A search among crystals of space group C2/m for a given effective hole mass

To find a crystal among 11 crystals of space group C2/m whose effective hole mass equals 1.117 mₑ within 0.090 mₑ, we calculated the effective hole mass candidate by candidate using PBEsol in VASP. The following table gives, for each candidate, the band gap known from earlier calculations.

```
candidate     band gap (eV)
Ru3OsAs8              0.509
ZrSi2GeO8             2.958
Mg2ZnCdSe2S2          0.543
Ca2TiPtO6             1.142
Cs3Mg3Br7Cl2          3.886
Sc2AlGa2N5            1.179
NaAl3Ag2O6            1.315
Li2CdGeO4             1.978
Sc9AlIn2N12           0.556
Ca2HfPtO6             1.362
Ca2ZrPtO6             1.310
```

Earlier results for crystals of space group C2/m link a larger band gap to a larger effective hole mass in most cases, and this tendency served as a guide in choosing among them.

The search started with ZrSi2GeO8, whose effective hole mass comes out as 1.481 mₑ.

As the value lies above the target, the search continued with Li2CdGeO4, which has a smaller band gap of 1.978 eV and gives 1.481 mₑ.

This is above the target, so we turned to a crystal with a smaller band gap, namely NaAl3Ag2O6 (1.315 eV), which gives 1.162 mₑ.

This candidate is accordingly the crystal in question, which brought the search to an end.